# Dependence of the band gap of Zn4CdS5 (P3m1) on biaxial strain in the (0001) plane

Calculations with PBE in SIESTA 5.4.2 are used to find the biaxial strain in the (0001) plane at which Zn4CdS5 (P3m1) has a band gap of 1.52 eV, within 0.01 eV. Before these calculations, the structures were relaxed with r2SCAN. Runs are restricted to -2, -1, 0, +1 and +2 %.

The first run, at 0 %, gives 1.66 eV.

The value lies above the target. To establish the direction, a further run is made at -2 %, which gives 1.52 eV.

With this, 1.52 eV is reached within the tolerance, and no further setting is tried.